The task is to find, among 17 crystals that contain arsenic, one with a minimum direct gap of 1.8 eV, within 0.1 eV. Candidates are calculated one by one with HSE06 in VASP 6.6.1. The geometries used here were relaxed with PBEsol first.

For guidance, here is the known mean atomic mass of each candidate:

| candidate | mean atomic mass (u) |
|---|---|
| B6As (R-3m) | 19.97 |
| CaCdAsBr (P-6m2) | 76.83 |
| Ga4InSbAs4 (R3m) | 81.52 |
| InB3As4 (P-43m) | 55.87 |
| LaAs (zinc blende) | 106.92 |
| Al5AsP4 (I-4) | 33.37 |
| Al6SbAs3P2 (Cm) | 47.53 |
| Ga6As5P (P3m1) | 68.66 |
| Al3Sb2As (Imm2) | 66.56 |
| GaBAs2 (P-4m2) | 57.59 |
| Al2BAsP2 (P3m1) | 33.61 |
| Al2BAs3 (I-4m2) | 48.26 |
| Ga2SbAs (P-4m2) | 84.03 |
| Al2GaSbAs2 (P3m1) | 65.88 |
| Al4SbAs3 (P-43m) | 56.81 |
| NaZnAs (P4/nmm) | 54.43 |
| LiAsSe2 (Cc) | 59.95 |

Among crystals that contain arsenic, those with a higher mean atomic mass mostly have a smaller minimum direct gap. We use this trend to choose the next candidate.

1. First comes Ga2SbAs. The calculated minimum direct gap is 0.7 eV.
2. Since the result is too low, the next choice is GaBAs2, with a lower mean atomic mass of 57.59 u. The calculation gives 1.3 eV.
3. The last two results, joined by a straight line, suggest a mean atomic mass of about 35.56 u. Next is Al2BAsP2, whose mean atomic mass of 33.61 u comes nearest. It gives 2.0 eV.
4. A straight line through the two latest results hits the target at a mean atomic mass of roughly 40.46 u. The best match left is Al6SbAs3P2 with 47.53 u. Its value is 1.8 eV.

This crystal is the one we were looking for. The search ends after four runs.